The search looks for the biaxial strain in the (100) plane that brings the strain normal to the plane of Al2Cu (I4/mcm) to −1.9 % within 0.2 %, using r2SCAN+D3(BJ) calculations in the unnamed plane-wave code. Runs are possible only at -2.4, -1.2, +1.2 and +2.4 %.

Starting at −2.4 %, the result is 1.9 %.

With the value too high, the search moves toward −1.2 % because a crystal that is stretched in a plane usually gets thinner across it. That run gives 0.8 %.

The linear estimate from the last two runs is about +1.7 %. The next run uses the nearest available setting, +1.2 %, and gives −1.0 %.

A straight line through the last two runs reaches the target at about +2.4 %. The nearest available setting, +2.4 %, gives −2.0 %.

With this result inside the tolerance, the search for −1.9 % is complete.